We search for the biaxial strain in the (001) plane that brings the density of PbTiO3 (P4mm) to 7.75 g/cm³, with a tolerance of 0.01 g/cm³. Each run uses PET-MAD-S 1.6 in UPET 0.3.1. The calculations can be set up for the following settings and no others: -1.6, -0.8, 0, +0.8 and +1.6 %.

We start at +1.6 % and obtain 7.80 g/cm³.

The first result, taken at an end of the range, was too high. This leaves only one direction open. Running with 0 % gives 7.70 g/cm³.

A straight line through the last two points hits the target at about +0.80 %. At +0.8 %, the closest available, we obtain 7.75 g/cm³.

The result lies within the tolerance, and the target of 7.75 g/cm³ is met after three runs.